### Screening crystals that contain lithium by Debye temperature

We searched 13 crystals that contain lithium for a Debye temperature of 545.6 K within 20.0 K, running PBEsol in VASP on one candidate at a time. The known mean atomic mass of all candidates is given below.

| candidate | mean atomic mass (u) |
|---|---|
| LiBS2 (I-42d) | 20.5 |
| RbLi3I4 (Pm-3m) | 76.7 |
| LiAuO (Cmme) | 73.3 |
| Li5MoAsPN (Pmmm) | 27.8 |
| LiMgP (half-Heusler) | 20.7 |
| Li4IN (R-3m) | 28.1 |
| LiInS2 (P3m1) | 46.5 |
| Li3AgBr4 (Pm-3m) | 56.0 |
| NaLiHgTe2 (P-4m2) | 97.1 |
| LiAlC (half-Heusler) | 15.3 |
| NaLi2Co3O6 (C2/m) | 25.8 |
| LiTl (CsCl type) | 105.7 |
| LiInSn (half-Heusler) | 80.2 |

For crystals that contain lithium, a higher mean atomic mass had mostly come with a lower Debye temperature in earlier results, so the search followed that trend. We started with LiTl, which gave 178.2 K. This was too low, so the next candidate had a lower mean atomic mass: LiAuO, at 73.3 u. It gave 155.3 K. For LiAuO, the value went the wrong way, which showed that the mean atomic mass was not the only factor. We carried on. To bring the value up, we picked Li5MoAsPN, with a lower mean atomic mass of 27.8 u, and obtained 545.9 K. That matched the target of 545.6 K, so the search stopped after three runs.